**The minimum direct gap of BeO (wurtzite) as a function of biaxial strain in the (10-10) plane**

At which biaxial strain in the (10-10) plane does the minimum direct gap of BeO (wurtzite) come to 7.0 eV, within 0.1 eV? I answered this with PBEsol calculations in ABINIT 10.8.3. Runs can be done at 0, +0.8, +1.6 and +2.4 % and at no other setting.

The search began at +0.8 %, with a result of 7.4 eV.

The value is too high, and one run alone does not show the direction. A second run at +2.4 % gave 7.0 eV. Since this lies within the tolerance, no further runs were needed. The search took two runs in total.